## Data on BN (P6_3/mmc): pressure and the resulting volume per atom

The aim is to find the pressure at which the volume per atom of BN (P6_3/mmc) reaches 8.191 Å³, to within 0.040 Å³. The volume per atom is calculated with LDA in CP2K. Calculations are available only at the following settings: 0, 1.5, 3 and 4.5 GPa.

Starting at 0 GPa, the result is 8.783 Å³. Because pressure lowers the volume per atom, a value that is too high points the search towards 3 GPa, where the result is 8.172 Å³. That is close enough to 8.191 Å³, and no further runs are made. In total two runs were needed. By interpolation, the value would be exactly 8.191 Å³ at about 2.91 GPa.